Strain along [010] under uniaxial stress as a control parameter for the volume per atom of Si3Ge13 (Cm)

The strain along [010] under uniaxial stress at which the volume per atom of Si3Ge13 (Cm) reaches 23.011 Å³, within 0.010 Å³, was determined from PBE calculations performed with GPAW. The search is limited to the values -1.5, -1, -0.5 and 0 %, at which calculations can be performed.

A first run at 0 % gave 23.228 Å³. The value obtained so far was too high. Since stretching a crystal usually gives it more volume, the search moved to -1 %, which gave 23.080 Å³. Linear estimation from the last two runs gives approximately -1.47 %. The calculation was therefore performed at -1.5 %, the nearest setting available, and gave 23.006 Å³. With this value, the target is reproduced within the tolerance, and the search was terminated.